Goal: find which of 13 crystals of space group P1 that contain phosphorus has a volume per atom of 22.36 Å³, within 0.60 Å³. Candidates are calculated one at a time with PBEsol in the unnamed code.

The mean atomic mass of each candidate is already known:

| candidate | mean atomic mass (u) |
|---|---|
| Al2GaSbAsP | 59 |
| B3PC6N2 | 14 |
| MnIrB2P2 | 55 |
| AlGa3InBP6 | 46 |
| Ga6In6Sb9As2P | 99 |
| AlGaIn2AsP3 | 62 |
| Al3Ga2In3As2P6 | 56 |
| Al4Ga2Sb3AsP2 | 62 |
| Si3GeP4SeO | 38 |
| Mg4AlIn3P4O20 | 29 |
| Al2In4SbAs4P | 80 |
| Al2GaInSbP3 | 57 |
| In4B2As5P | 74 |

Earlier results for crystals of space group P1 that contain phosphorus show that those with a higher mean atomic mass mostly have a larger volume per atom. This guides the choice. We start with AlGa3InBP6. Its volume per atom comes out as 19.20 Å³. Below target. The next candidate, Al2GaInSbP3, has a higher mean atomic mass of 57 u and gives 23.51 Å³. A straight line through the last two results puts the target at a mean atomic mass of about 54 u. Of the remaining candidates, MnIrB2P2 comes nearest (55 u) and gives 11.32 Å³. This is too low, so next is a crystal with a higher mean atomic mass: Al3Ga2In3As2P6, with 56 u. It gives 22.70 Å³. The target of 22.36 Å³ is met, and the search ends with this crystal.